Finding the pressure at which ReO3 (ReO3 type) reaches a chosen volume per atom

Using GPAW with revPBE, several runs were made to find the pressure at which ReO3 (ReO3 type) has a volume per atom of 12.62 Å³, allowing a difference of 0.05 Å³. Only a fixed set of settings is available for the runs, namely 0, 5, 10, 15 and 20 GPa.

The first run, at 0 GPa, gives 13.57 Å³. The current result is too high. From physics it is known that pressure lowers the volume per atom. Following this, the next run used 5 GPa and gave 13.29 Å³. The last two results suggest, using a straight line, that the target lies at about 17.0 GPa. The run at 15 GPa, the nearest available setting, gives 12.81 Å³. Drawing a straight line through the last two results puts the target at about 19.0 GPa. The closest available setting is 20 GPa, and there the value is 12.60 Å³. Since this lies within the tolerance, no further runs are needed.